Strain along [001] under uniaxial stress and the volume per atom of Co3NiSi8 (C2/m)

At which strain along [001] under uniaxial stress does the volume per atom of Co3NiSi8 (C2/m) reach 12.88 Å³, within 0.01 Å³? PBE calculations in GPAW are used to find out. Runs are available only at -3.6, -2.4, -1.2 and 0 %.

A first calculation at 0 % yields 12.98 Å³. The last result is too high. Given that stretching a crystal usually gives it more volume, the search continues with -2.4 %. The result there is 12.87 Å³. This is within the tolerance, and the search ends. By interpolation between runs, a value of exactly 12.88 Å³ corresponds to about -2.18 %.